## Finding the pressure that gives ZnTe (zinc blende) a target minimum direct gap

For ZnTe (zinc blende), we search for the pressure that gives a minimum direct gap of 1.32 eV within 0.01 eV, using PBEsol in GPAW 26.7.0. Runs exist only at the following settings: 0, 0.5, 1, 1.5 and 2 GPa.

We start at 0 GPa and obtain 1.28 eV. A value that is too low at the outermost setting leaves only one direction open. The search therefore tries 0.5 GPa next and obtains 1.32 eV. The target, 1.32 eV, is reached within the tolerance, and the search stops.